Matching a prescribed substitution energy within a set of point defects in crystals that contain nitrogen

Calculations with PBEsol in VASP are used, one candidate at a time, to find which of 10 point defects in crystals that contain nitrogen has a substitution energy of 1.26 eV to within 0.10 eV. Values of the change in volume per atom, known from earlier calculations, are collected below for all candidates.

| candidate | crystal structure | defect | change in volume (%) |
|---|---|---|---|
| Sc5In2N7 | Immm | Sn-doped, cell of 28 atoms | -0.4 |
| NbZn2BiN4 | Pm | Sn-doped, −0.75% biaxial strain in the (010) plane, cell of 32 atoms | -1.0 |
| AlGaInN3 | P3m1 | Ge-doped, cell of 24 atoms | 1.5 |
| TiCrN2 | P4/mmm | Co-doped, cell of 32 atoms | 0.1 |
| Sc4GaN5 | R-3m | Ge-doped, cell of 40 atoms | -0.4 |
| VFeN2 | P-4m2 | Mn-doped, cell of 32 atoms | -0.9 |
| AlGa2As2N | Imm2 | Zn-doped, cell of 30 atoms | -0.2 |
| PtN2 | Pa-3 | Ir-doped, cell of 24 atoms | 0.2 |
| ScAl2InN4 | I-4 | Sn-doped, −1% biaxial strain in the (001) plane, cell of 32 atoms | 0.5 |
| Si2Ge3SnN8 | Pm | Sb-doped, cell of 28 atoms | 4.9 |

Earlier results for point defects in crystals that contain nitrogen show that those with a larger change in volume per atom mostly have a higher substitution energy. This guides the choice among the candidates. A first calculation for Ir-doped PtN2 yields 0.38 eV. To bring the value up, the next candidate is Ge-doped AlGaInN3, whose change in volume per atom is larger at 1.5 %. The result is 3.21 eV. From a straight line through the last two points, a change in volume per atom of about 0.6 % should meet the target. The nearest candidate left is Sn-doped ScAl2InN4, at 0.5 %, giving 1.31 eV. Here the tolerance is met, and this crystal is the one that was looked for.